## Thickness of a film with (110) faces as a means to set the minimum direct gap of InCuSe2 (I-42d)

This section finds the thickness of a film with (110) faces at which InCuSe2 (I-42d) has a minimum direct gap of 0.94 eV, within 0.03 eV. The runs use PBEsol in GPAW. Values can be obtained at 6.1, 8.2, 10.2 and 12.2 Å, but not in between.

The first run, at 12.2 Å, gives 0.44 eV. The opening run used the extreme setting at one end. Its result was too low. So the search moves inward to 8.2 Å. This gives 0.66 eV.

The value moved toward the target but did not reach it. So the next run is at 6.1 Å, further along. It gives 0.95 eV. This is within the tolerance. The search ends here.